At which biaxial strain in the (11-20) plane does the volume per atom of LiNbO3 (R3c) attain 10.38 Å³, within a tolerance of 0.01 Å³? This question is addressed by HSE06 calculations in the unnamed plane-wave code. In the present work, only the settings -1, -0.5, 0, +0.5 and +1 % were accessible to calculation.

A first calculation is made at 0 %, giving 10.53 Å³.

The current value is too high. As stretching a crystal usually gives it more volume, the appropriate next setting is −1 %, for which the calculation returned 10.38 Å³. With this result inside the tolerance, the search is complete after two runs in total.